**Picking out one of the crystals of three elements by its mean nearest-neighbour distance**

We're looking among 9 crystals of three elements for one with a mean nearest-neighbour distance of 2.65 Å, give or take 0.03 Å. Each candidate is calculated with PET-MAD-S 1.6 in UPET, one after the other. What we already know for every candidate is the mean atomic mass, listed here.

| candidate | structure | mean atomic mass (u) |
|---|---|---|
| Ti3TaSi4 | Pmmm | 54.61 |
| Ga4AsP3 | P-43m | 55.84 |
| SiSnPb3 | R3m | 153.68 |
| ScGaO3 | R3 | 32.54 |
| AgInTe2 | R3m | 119.47 |
| AlAuTe2 | R3m | 119.79 |
| HfTiO4 | P2_1 | 48.39 |
| B8PN7 | Pm | 13.47 |
| VCu3Se4 | I-43m | 69.68 |

The choice is guided by earlier results for crystals of three elements, in which a higher mean atomic mass mostly came with a larger mean nearest-neighbour distance.

1. For the first run we take SiSnPb3 and get 2.79 Å.
2. We're over the target, so the next candidate should have a lower mean atomic mass. AlAuTe2 has 119.79 u, and it comes out at 2.64 Å.

So this crystal is the match, and the search ends after two runs.